# Choosing among crystals of three elements by effective hole mass

The task is to find, among 14 crystals of three elements, one with an effective hole mass of 0.739 mₑ within 0.090 mₑ. Candidates are calculated one after another using PBE in GPAW 26.7.0.

The following table gives the band gap for each candidate, as found in earlier calculations.

\begin{tabular}{lrr}
\hline
candidate & structure & band gap (eV) \\
\hline
Ga2Se2S & P1 & 1.10 \\
Ga3AlAs4 & Pm & 0.44 \\
HfSiO4 & Pmmm & 1.64 \\
SrMgS2 & R-3m & 2.68 \\
Ba2MgBr6 & P-3m1 & 2.68 \\
MgMn2Se3 & Cmcm & 0.53 \\
Rb4Br3Cl & Pm-3m & 4.32 \\
ZnCd3Se4 & P-43m & 0.62 \\
ScInSe3 & Cm & 0.57 \\
ScTaO4 & P-4m2 & 2.57 \\
Pb6Se5O & C2/m & 0.35 \\
Na2ZnS2 & Ibam & 2.37 \\
LiBiTe2 & R3m & 0.72 \\
SiSnC2 & P-4m2 & 1.13 \\
\hline
\end{tabular}

Previous work on crystals of three elements shows that a larger band gap mostly comes with a larger effective hole mass, which gives us a sensible order in which to try the candidates.

The search begins with Ga3AlAs4, for which the result is 0.095 mₑ. Since the value is too low, we try SiSnC2, whose band gap is larger at 1.13 eV. The result is 0.365 mₑ. From a straight line through the two most recent results, we need a band gap of about 2.09 eV. Na2ZnS2, with 2.37 eV, is the closest of the remaining candidates and gives 0.736 mₑ. That is within the tolerance, so the search ends here after three runs.